We sought the strain along [001] under uniaxial stress at which the volume per atom of CaTe (rock salt) reaches 32.30 Å³, within 0.05 Å³, using PBEsol calculations in CP2K. Runs are available at -2, -1, 0, +1 and +2 % and at no other settings.

The first run, at 0 %, gives 31.85 Å³. The value obtained so far is too low. Since stretching a crystal usually gives it more volume, the next run was made at +2 %, which gives 32.33 Å³. With the target of 32.30 Å³ now matched within the tolerance, the search ends after two runs.